At which biaxial strain in the (001) plane does the band gap of Ti3SiO8 (P2/m) reach 2.857 eV, within 0.010 eV? Calculations with HSE03 in VASP 6.6.1 answer this. Geometries were taken from a prior relaxation with PBEsol. Runs are available only at -3.6, -2.4, -1.2 and 0 %.

At 0 %, the first result is 2.753 eV. An end-of-range setting was used first. Its value was too low, and only one direction was left open. The next run, at −1.2 %, gave 2.783 eV. A linear estimate from the last two results puts the target near −4.2 %. The closest setting is −3.6 %, which gives 2.967 eV. By a straight line through the two latest values, the target lies at about −2.2 %. At −2.4 %, the nearest setting, the result is 2.862 eV. This meets the target of 2.857 eV within the tolerance, and the search stops after four runs.